We want to find, among 13 crystals that contain nickel, one with an entropy at 298 K of 34.25 J/(K·mol of atoms), give or take 0.40 J/(K·mol of atoms). I calculate the entropy at 298 K with PET-OMAD-S in UPET 0.3.1 for one candidate after the other.

Below, each candidate is listed with its mean atomic mass, which was known beforehand.

| candidate | mean atomic mass (u) |
|---|---|
| Hf4Ni4Ge3Sn (P-43m) | 107 |
| HfNiSi (half-Heusler) | 88 |
| NiIrSi4 (P4/mmm) | 61 |
| HfTiNi2Sn2 (P-4m2) | 97 |
| Al2NiOs (P4/mmm) | 76 |
| NiSe2 (Pa-3) | 72 |
| Al2NiCu (Heusler) | 44 |
| MgNi3B (Pm-3m) | 42 |
| NiMo3 (Cu3Au type) | 87 |
| CdNi3C (Pm-3m) | 60 |
| HfNiSn (half-Heusler) | 119 |
| Ni3IrSi8 (Pm-3m) | 49 |
| AlNi (CsCl type) | 43 |

The choice was guided by earlier results for crystals that contain nickel, where those with a higher mean atomic mass mostly had a higher entropy at 298 K.

Starting with AlNi, the result was 26.46 J/(K·mol of atoms). The result lies below the target. The next candidate was HfTiNi2Sn2, with a higher mean atomic mass of 97 u, and it gave 31.66 J/(K·mol of atoms). The value is too low, so the next choice was HfNiSn, whose mean atomic mass is higher at 119 u. It came out at 34.03 J/(K·mol of atoms). Since that is close enough to 34.25 J/(K·mol of atoms), this crystal is the one the search was meant to find, and the search ends after three runs.